The problem is to find which of 9 crystals that contain sulfur has a minimum direct gap of 3.2 eV, within 0.1 eV. The minimum direct gap is calculated with PBE+D3(BJ) in GPAW, for one candidate at a time.

The table below gives the mean atomic mass of every candidate, which is known beforehand.

| candidate | structure | mean atomic mass (u) |
|---|---|---|
| Sn2SeS3 | Pmc2_1 | 68.8 |
| Sn3Se4S2 | P-3m1 | 81.8 |
| Hf4TiS10 | C2/m | 72.2 |
| Sn3SeS5 | Cm | 66.2 |
| PtSnSeS3 | Pm | 81.5 |
| W2Se3S | P2/m | 106.1 |
| MgCdS2 | R-3m | 50.2 |
| ZnBeS2 | P3m1 | 34.6 |
| Zr2Hf2SnS10 | P-3m1 | 65.2 |

The choice is guided by a tendency seen in earlier results for crystals that contain sulfur: a higher mean atomic mass mostly goes with a smaller minimum direct gap.

For MgCdS2, the first candidate, the minimum direct gap is found to be 1.6 eV. The value lies below the target, which points to a crystal with a lower mean atomic mass. For ZnBeS2, with 34.6 u, the result is 3.2 eV. The value is within the tolerance of the target, and this crystal is the one sought.